Crystals that contain zinc: search for a prescribed Debye temperature

This section describes a search among 11 crystals that contain zinc for one whose Debye temperature equals 554.77 K, within 20.00 K. Each candidate is calculated individually with PBEsol in VASP. Earlier calculations provide the volume per atom for every candidate, as summarised in the following table.

```
candidate   structure  volume per atom (Å³)
YZnAgP2          P3m1                  18.7
Ca3ZnO4          Cmmm                  12.6
ScZn2Al3O8       R-3m                  10.0
ZnFe3C          Pm-3m                  10.4
Zn2TeSe           R3m                  25.2
ZnGeO3           R-3c                  11.0
MgZn2O3         P-3m1                   9.6
Mg4ZnO5          Immm                   9.4
ZnCdSe2        Pmc2_1                  25.2
Zn3Te2Se         P3m1                  26.1
ScZn2PN4          I-4                  11.3
```

Earlier results for crystals that contain zinc show that those with a larger volume per atom mostly have a lower Debye temperature. This relation is used to guide the choice of candidates.

Starting with MgZn2O3, the result obtained is 579.78 K. This is too high, so a crystal with a larger volume per atom is chosen next: ScZn2Al3O8, with a volume per atom of 10.0 Å³. It gives 699.86 K. The outcome for ScZn2Al3O8 runs against the rule of thumb, as it moves away from the target. The volume per atom is therefore not a complete guide, and further candidates are considered. Since the result exceeds the target, the next candidate should have a larger volume per atom. Ca3ZnO4, at 12.6 Å³, is selected and yields 532.21 K. A straight line through the last two results places the target at a volume per atom of about 12.3 Å³. Of the remaining candidates, ScZn2PN4 comes closest, at 11.3 Å³, and gives 567.84 K. With this result the search is complete after four runs. The crystal matches 554.77 K within the tolerance.